Finding the biaxial strain in the (0001) plane that gives TiWTe2Se2 (P-6m2) a chosen mean nearest-neighbour distance

We want to know at which biaxial strain in the (0001) plane the mean nearest-neighbour distance of TiWTe2Se2 (P-6m2) reaches 2.670 Å, within 0.001 Å. We answer this with rev-vdW-DF2 calculations in VASP 6.6.1. Runs are available at 0, +0.5, +1 and +1.5 % and at no other settings.

Starting at 0 %, we get a result of 2.659 Å. The value obtained so far is too low. Since stretching a crystal usually moves its atoms apart, the next run uses +1 %, which gives 2.666 Å.

At +1.5 %, the available setting closest to the linear estimate of +1.57 % from the last two runs, the result is 2.670 Å. With this result inside the tolerance, we stop after three runs.